For ZrHfGe2O8 (I-4) we ask which biaxial strain in the (001) plane gives a density of 7.202 g/cm³ within 0.010 g/cm³. The answer comes from a series of MACE-MPA-0+D3(BJ) calculations carried out in MACE. Our choice is restricted to -3, -2, -1 and 0 %, because these are the only settings at which a run can be done.

At 0 %, the starting point, the result is 7.124 g/cm³.

So far the result is too low. We know that stretching a crystal usually lowers its density, and this tells us which side to move to. The next setting is −1 %, and it gives 7.203 g/cm³.

This is close enough to 7.202 g/cm³, so the search is complete after two runs.